I searched for the pressure that gives AlB3N4 (Imm2) a minimum direct gap of 2.41 eV, accepting a deviation of 0.02 eV. All runs used PBE+D4 with the unnamed code. The available settings are limited to 0, 2, 4 and 6 GPa, so the answer has to be taken from among these.

At 0 GPa, the calculation gives 2.77 eV.
An extreme setting was used first, and the value it produced is too high. The remaining options are all on one side, so the next run is at 2 GPa, with the result 2.65 eV.
Drawing a straight line through the two most recent points puts the target near 6.0 GPa, so the next run is at 6 GPa, the closest setting available, and it yields 2.40 eV.
This agrees with 2.41 eV within the tolerance, so no further runs are needed.